The candidates are 11 crystals that contain sulfur, and the target is a maximum zone-centre phonon frequency without LO shift of 261 cm⁻¹, within 10 cm⁻¹. Calculations with PET-OMAD-S in UPET treat them one at a time.

Earlier calculations give the mean nearest-neighbour distance of each candidate, listed in the table below.

```
candidate     structure  mean nearest-neighbour distance (Å)
Ge3SnS4            Cmmm                                 2.68
Sn3TeSe3S2           R3                                 2.66
ScPS2              C2/c                                 2.27
ZnCd3Sn2Se5S       P3m1                                 2.62
Cd2PbSe2S         P-3m1                                 2.82
ScTaS2            P-6m2                                 2.48
Cd5TeSe2S2         Imm2                                 2.58
RhS2             rutile                                 2.30
CdHg3Se2S2         P3m1                                 2.56
Ga2TeS             R-3m                                 2.71
Pb4Se3S          P4/mmm                                 3.00
```

The choice is guided by earlier results for crystals that contain sulfur: in these, a larger mean nearest-neighbour distance mostly comes with a lower maximum zone-centre phonon frequency without LO shift.

First, Cd5TeSe2S2 is calculated, giving a maximum zone-centre phonon frequency without LO shift of 272 cm⁻¹.

This is too high, so a crystal with a larger mean nearest-neighbour distance is next: ZnCd3Sn2Se5S, with 2.62 Å. It gives 263 cm⁻¹.

This crystal is the one sought, which ends the search after two runs.